### Finding the pressure at which ReMoS4 (P2_1/m) reaches a target lattice parameter a

At which pressure does the lattice parameter a of ReMoS4 (P2_1/m) reach 5.666 Å, within 0.004 Å? We answer this with r2SCAN+D3(BJ) calculations in VASP 6.6.1. Only a fixed set of settings can be used. These are 0, 2, 4 and 8 GPa.

The first run, at 0 GPa, gives 5.687 Å. The last run gives a value that is too high. The next setting follows from the fact that pressure usually shortens the lattice parameters. It is 4 GPa, and it gives 5.641 Å. By a straight line through the last two runs, the target lies near 1.8 GPa. The nearest setting is 2 GPa. It yields 5.664 Å. This is close enough to 5.666 Å. The search ends after three runs.

The table below lists all runs in the order they were made.

<table>
<tr><th>pressure (GPa)</th><th>a (Å)</th></tr>
<tr><td>0</td><td>5.687</td></tr>
<tr><td>4</td><td>5.641</td></tr>
<tr><td>2</td><td>5.664</td></tr>
</table>